Among 14 crystals that contain rubidium, one with a basal-plane lattice thermal conductivity at 300 K of 1.48 W/(m K) within 0.20 W/(m K) is sought. Candidates are calculated one after another using PBEsol in VASP.

From earlier calculations, the candidates have the following values of Debye temperature.

```
candidate         elastic Debye temperature (K)
RbLaS2 (R-3m)                               256
RbTlO2 (R-3m)                               253
RbLuSe2 (R-3m)                              222
RbLaO2 (R-3m)                               319
RbYS2 (R-3m)                                307
RbLiSe (P4/nmm)                             221
RbLaSe2 (R-3m)                              210
RbBiSe2 (R-3m)                              191
RbAlC2O6 (R-3)                              479
RbScS2 (R-3m)                               354
RbInTe2 (I4/mcm)                            142
Rb2HgO2 (I4/mmm)                            172
RbLuTe2 (R-3m)                              177
RbLuS2 (R-3m)                               271
```

Earlier calculations on crystals that contain rubidium indicate that Debye temperature and basal-plane lattice thermal conductivity at 300 K mostly rise together: a higher Debye temperature usually accompanies a higher basal-plane lattice thermal conductivity at 300 K. The candidates are chosen accordingly.

Calculated first, RbLaS2 has a basal-plane lattice thermal conductivity at 300 K of 3.58 W/(m K). Since the result is too high, RbInTe2 is chosen next for its lower Debye temperature (142 K). Its calculation yields 0.69 W/(m K). The last two results, taken on a straight line, point to a Debye temperature of about 173 K. The closest remaining crystal, Rb2HgO2 with 172 K, gives 1.51 W/(m K). The result matches the target of 1.48 W/(m K) within the tolerance, so this is the crystal that was looked for.